Find one of 10 crystals that contain phosphorus whose volume per atom is 22.787 Å³, within 0.300 Å³. You compute the candidates one after another using RPBE in GPAW. You start from the known mean atomic masses of the candidates, listed below.

```
candidate,structure,mean atomic mass (u)
SrCdPCl,Pmm2,67
AlGa2SbP2,P3m1,58
Ga2BSbP2,P3m1,56
InP,NiAs type,73
Al5InP6,P3m1,36
AlInAsP,P3m1,62
AlP,wurtzite,29
Al2PN,P3m1,25
AlSbP2,P-4m2,53
In2SbP,P3m1,96
```

Earlier results for crystals that contain phosphorus show that a higher mean atomic mass mostly goes with a larger volume per atom. We use this to choose the next candidate. First you compute In2SbP and get 32.025 Å³. Since the value exceeds the target, AlSbP2 comes next, with a lower mean atomic mass of 53 u. It gives 25.987 Å³. From a linear estimate, the target sits at a mean atomic mass of about 30 u. AlP, with 29 u, is the nearest candidate left and gives 21.336 Å³. A straight line through the two latest results reaches the target at a mean atomic mass of about 36 u. The best match left is Al5InP6 (36 u), and it yields 22.212 Å³. After four runs, the search stops. The results and the search rule put the mean atomic mass of the wanted crystal between 36 u and 53 u. No untried candidate falls in this window, so the search returns no crystal. Of all results, Al5InP6 comes closest, with 22.212 Å³.